## Searching crystals that contain titanium for a given band gap

A crystal is sought among 12 crystals that contain titanium whose band gap lies within 0.100 eV of 1.484 eV. The candidates are calculated in turn with PBEsol, run in GPAW 26.7.0. The structures used here come from an earlier relaxation with PBE.

For all candidates the mean atomic mass is known in advance:

```
candidate    structure  mean atomic mass (u)
ZrTiSiSnO8         P-1                    34
Ti3SnO8           P3m1                    33
TiTaSiGe            Cm                    82
MgTiO3            P4mm                    24
HfTiSn2O6         Pmm2                    56
Ti3GeO8           Cmmm                    29
Ti3Pt3Si2Ge        P-6                    95
TiSiSe4             P2                    65
Ti6AlTlN2        Fm-3m                    55
HfTi3S4O4         Cmmm                    43
ZrHfTi2O8         Amm2                    41
Zr2TiSiO8        I-4m2                    32
```

For crystals that contain titanium, earlier results suggest that a higher mean atomic mass usually comes with a smaller band gap, so the choice follows that trend.

We start with TiTaSiGe, which gives 0.000 eV.

The last value is too low. Choosing a lower mean atomic mass leads to HfTiSn2O6, with a mean atomic mass of 56 u, which gives 1.494 eV.

This matches the target of 1.484 eV within the tolerance. The crystal sought has been found.